Which of 13 crystals of two elements has a bulk modulus of 114 GPa, within 9 GPa? We calculate the bulk modulus for one candidate at a time, with PBE in VASP 6.6.1. Each candidate's volume per atom is known from earlier calculations and is shown below.

```
candidate            volume per atom (Å³)
Hf2Si (R-3m)                         21.0
NiF2 (P4_2/mnm)                      11.5
AlAg (P4/mmm)                        17.1
Ni2Pd (CdI2 type)                    12.6
ZrRh (CsCl type)                     17.9
Ir2P (antifluorite)                  14.6
MgTe (wurtzite)                      34.5
ZnAg3 (Cu3Au type)                   17.1
TiO2 (Fd-3m)                         24.7
Li3Cu (Cu3Au type)                   15.3
CoCu2 (I4/mmm)                       11.6
NiRu2 (CdI2 type)                    13.0
MgCd (WC type)                       22.2
```

We can use a trend from earlier results: in crystals of two elements, a larger volume per atom usually comes with a lower bulk modulus.

First comes Li3Cu: 27 GPa.

The result is below the target, so we move to a smaller volume per atom. The crystal NiF2, at 11.5 Å³, gives 111 GPa.

That is close enough to the target of 114 GPa, so this crystal is the answer.